**Ionisation energy across films with (10-10) faces: search for a target value**

Which of 9 films with (10-10) faces has an ionisation energy of 5.7 eV, within 0.1 eV? The ionisation energy is calculated with LAK in VASP, one candidate at a time. Prior to these calculations, PBEsol was used to relax the structures. Each candidate's band gap, known from earlier calculations, is shown in the table.

| candidate | crystal structure | film | band gap (eV) |
|---|---|---|---|
| PbSnS2(10-10) | R-3m | 5.9 Å | 0.636 |
| InAs(10-10) | wurtzite | 14.9 Å | 0.991 |
| Li2ZrF6(10-10) | P-31m | 4.3 Å | 7.546 |
| Sn3Se2S(10-10) | P-3m1 | 7.2 Å | 1.015 |
| GaN(10-10) | wurtzite | 11.0 Å | 2.144 |
| MgO(10-10) | wurtzite | 14.3 Å | 3.389 |
| AlSb(10-10) | wurtzite | 15.0 Å | 1.341 |
| Sc2GaN3(10-10) | P-3m1 | 10.8 Å | 1.350 |
| SiO2(10-10) | P3_121 | 10.0 Å | 4.523 |

For films with (10-10) faces, a larger band gap has mostly gone with a higher ionisation energy in earlier results. The choice is guided by that.

1. With SiO2(10-10) as the starting point, the result is 8.2 eV.
2. Since the result exceeds the target, Sn3Se2S(10-10) follows, with a smaller band gap of 1.015 eV, and yields 5.1 eV.
3. Drawing a straight line through the last two points suggests a band gap of roughly 1.694 eV, so Sc2GaN3(10-10) (1.350 eV) is next. It gives 4.5 eV.
4. This time the rule fails: Sc2GaN3(10-10) moves away from the target, so more than band gap is at play. The search proceeds. Since the result falls short of the target, MgO(10-10) follows, with a larger band gap of 3.389 eV, and yields 5.7 eV.

With a result matching 5.7 eV, this crystal is the one looked for. It took four runs.